## AlGa2P3 (Cc): finding the share of P replaced by As that gives a chosen formation energy

The aim here is to find the share of P replaced by As that gives AlGa2P3 (Cc) a formation energy of -0.3526 eV/atom, within 0.0030 eV/atom. I ran the calculations with PBEsol in VASP. Runs can be done at 0, 16.7, 50, 83.3 and 100 % and at no other setting.

The first run, at 16.7 %, gave -0.4297 eV/atom. The value is too low, and one run alone does not show the direction. A second run at 83.3 % gave -0.3582 eV/atom.

That moved toward the target without reaching it. I continued to 100 % and got -0.3436 eV/atom. This search ended without a match. 83.3 % and 100 % are next to each other among the available settings, and their results enclose -0.3526 eV/atom, yet both fall outside the tolerance. I record 83.3 % as the closest, with -0.3582 eV/atom. Interpolating linearly between them puts the target at about 90 %.